**Matching a wanted minimum direct gap within crystals that contain silicon**

This search runs through 11 crystals that contain silicon one by one. It stops at a minimum direct gap of 2.7 eV, within 0.3 eV. All calculations use GLLB-SC in GPAW. The geometries are PBE-relaxed.

The mean atomic mass of all candidates is already at hand:

| candidate | mean atomic mass (u) |
|---|---|
| SiGeO4 (I4_1md) | 27 |
| HfSiO4 (R-3m) | 45 |
| HfSiO4 (Cmmm) | 45 |
| Si3N4 (Fd-3m) | 20 |
| Ti3Pt3SiGe2 (P3m1) | 100 |
| TiSiPb2O6 (P4/mmm) | 59 |
| ZrSiC2 (Cm) | 36 |
| SiO2 (P3_221) | 20 |
| HfSiO4 (I-4m2) | 45 |
| SiGe (C2/m) | 50 |
| SiGePb2C4 (P3m1) | 70 |

Earlier results cover crystals that contain silicon. In these, the minimum direct gap is mostly smaller where the mean atomic mass is higher. The search uses this as a guide. The search starts with HfSiO4 (I-4m2). The result is 6.9 eV. The result exceeds the target. So the search moves to a higher mean atomic mass, picking TiSiPb2O6 (59 u). The result is 2.6 eV. The result matches 2.7 eV. This crystal is the answer.